# Screening of crystals that contain zirconium by elastic constant C11

Which of 8 crystals that contain zirconium has an elastic constant C11 of 107.5 GPa, within 10.0 GPa? The elastic constant C11 is calculated with PET-OMat-S in UPET 0.3.1 for one candidate at a time.

For each candidate, the formation energy is known from earlier calculations and is given below.

\begin{tabular}{lr}
\hline
candidate & formation energy (eV/atom) \\
\hline
ZrAlN2 (P-3m1) & -1.193 \\
ZrHfAlNi (F-43m) & 0.019 \\
ZrPd7As2 (I4/mmm) & -0.550 \\
ZrHf2CN2 (P-3m1) & -1.583 \\
Zr2Hf2N3 (R3m) & -1.566 \\
Zr2VC (P6\_3/mmc) & -0.223 \\
ZrHfN2 (I4\_1/amd) & -1.815 \\
SrZrPd2P2 (R3m) & -0.781 \\
\hline
\end{tabular}

Among crystals that contain zirconium, a higher formation energy mostly goes with a smaller value of elastic constant C11, according to earlier results. The search makes use of this. The first candidate is SrZrPd2P2, with an elastic constant C11 of 137.9 GPa. To bring the value down, the next candidate is ZrPd7As2, with a higher formation energy of -0.550 eV/atom. Its result is 179.2 GPa. With ZrPd7As2, the result moved away from the target. The formation energy is therefore not all that counts, and further candidates are needed. Because the result is too high, Zr2VC is calculated next. Its formation energy of -0.223 eV/atom is higher, and it yields 204.1 GPa. The calculation for Zr2VC did not bring the result closer to the target, which shows that factors other than the formation energy play a part. The search goes on. Because the result is too high, ZrHfAlNi is calculated next. Its formation energy of 0.019 eV/atom is higher, and it yields 102.6 GPa. With this result the search for a crystal matching 107.5 GPa is complete.